## Screening crystals that contain carbon for a given shear modulus

The search looks among 11 crystals that contain carbon for one with a shear modulus of 39.24 GPa, within 7.00 GPa. Each candidate is calculated in turn with PET-OMat-S in UPET.

The formation energy of every candidate is known from earlier calculations. It is listed in the following table.

| candidate | structure | formation energy (eV/atom) |
|---|---|---|
| Si3Ge2SnPb2C4 | P1 | 0.6314 |
| Ta5Nb2WC6 | Pm | -0.4731 |
| Si4GeC5 | R3m | -0.1270 |
| NbSiC2 | P-4m2 | 0.2040 |
| TaCrAlC | P6_3mc | -0.3246 |
| Hf2NbC3 | Immm | -0.8673 |
| Mg2CoNi4RhC2 | I4/mmm | -0.1799 |
| Si5SnC6 | R3 | -0.0379 |
| VC | rock salt | -0.4773 |
| V4WCN4 | P3m1 | -0.8879 |
| TiNbCN | I4_1md | -1.0696 |

Earlier results for crystals that contain carbon show that those with a higher formation energy mostly have a lower shear modulus. This trend guided the choice of candidates.

V4WCN4 is calculated first. Its shear modulus comes out as 219.40 GPa. The result is above the target. So the next candidate has a higher formation energy: Si3Ge2SnPb2C4, at 0.6314 eV/atom. It gives 34.82 GPa. This crystal is therefore the one sought.